Selection by work function from films with (100) faces that contain germanium

I ask which of 11 films with (100) faces that contain germanium has a work function of 4.9 eV, within 0.1 eV, and calculate the work function for one candidate at a time with PBEsol in GPAW. For each candidate, the table gives its mean nearest-neighbour distance from earlier calculations.

| candidate | crystal structure | film | mean nearest-neighbour distance (Å) |
|---|---|---|---|
| LaPd2Ge2(100) | I4/mmm | 4.3 Å | 2.55 |
| PdPtSiGe(100) | Pmn2_1 | 5.3 Å | 2.41 |
| TiTaSi2Ge2(100) | C2 | 8.5 Å | 2.56 |
| MoSiGe(100) | I4mm | 8.1 Å | 2.58 |
| Ge2SnPb(100) | Pmn2_1 | 8.8 Å | 2.67 |
| TiMoSi2Ge2(100) | C2 | 4.2 Å | 2.56 |
| Ti2SiGe(100) | C2/m | 6.5 Å | 2.61 |
| SrCu2Ge2(100) | I4/mmm | 8.4 Å | 2.56 |
| CoPtSiGe(100) | Pmn2_1 | 7.0 Å | 2.30 |
| CoPdGe(100) | P4/nmm | 3.6 Å | 2.41 |
| Cu2GeSe3(100) | Imm2 | 7.9 Å | 2.35 |

The choice is guided by a trend seen earlier for films with (100) faces that contain germanium. Where the mean nearest-neighbour distance is larger, the work function is mostly smaller.

Beginning with LaPd2Ge2(100), I get 4.1 eV.

Too low. I therefore pick CoPtSiGe(100), whose mean nearest-neighbour distance is smaller at 2.30 Å, and obtain 4.8 eV.

So CoPtSiGe(100) is the answer, with 4.8 eV, found in two runs.